For Zr2HfN3 (P-3m1), I searched for the strain along [11-20] under uniaxial stress that gives a volume per atom of 12.009 Å³, within 0.005 Å³. The runs used PET-OMat-S in UPET. At the moment the only settings I can compute are -0.5, 0, +0.5 and +1 %.

The first run, at +0.5 %, gives 12.044 Å³. The current value is too high. The relevant fact here is that stretching a crystal usually gives it more volume. Following it, the next setting is −0.5 %. That run gives 11.976 Å³.

From the last two runs, a linear estimate gives about −0.01 %. The closest available choice is 0 %. The result there is 12.010 Å³. That is within the tolerance, so the search stops here.